## Search over share of Co replaced by Ni for a target density in LiCo2Ge (Heusler)

Goal: find the share of Co replaced by Ni at which LiCo2Ge (Heusler) has a density of 7.50 g/cm³ within 0.02 g/cm³, using HISS calculations in the unnamed code. Sampling is restricted to 0, 33.3, 50, 83.3 and 100 %, with nothing in between.

The search begins at 50 %, with a result of 7.79 g/cm³.

That is too high, and one run does not show which way to go, so a second run follows at 83.3 %. It gives 7.59 g/cm³.

From the last two results, a straight line suggests roughly 98 %. The nearest choice is 100 %, which gives 7.51 g/cm³.

The target of 7.50 g/cm³ is met within the tolerance, and the search is complete after three runs.